The target is a density of 5.91 g/cm³, within 0.40 g/cm³. The candidates are 11 crystals of space group P-62m. Each is calculated in turn with PBE in CP2K.

The following table shows the mean atomic mass for each candidate. These values are known in advance.

| candidate | mean atomic mass (u) |
|---|---|
| Ta2WN3 | 98 |
| LaZnNi | 88 |
| LiY3Se2S3 | 59 |
| HfFeGe | 102 |
| Ni6Si2Ge | 53 |
| TaGaP | 94 |
| Re3As2S3 | 101 |
| GaAg2 | 95 |
| YAlNi | 58 |
| Pt6SiGe2 | 149 |
| Na2OsSe4 | 79 |

Earlier results for crystals of space group P-62m show a pattern. Those with a higher mean atomic mass mostly have a higher density. This guides the choice.

We start with GaAg2. The result is 9.10 g/cm³. Too high. The next candidate needs a lower mean atomic mass. We take Na2OsSe4, at 79 u. The result is 5.74 g/cm³. This crystal meets the target of 5.91 g/cm³. The search stops here.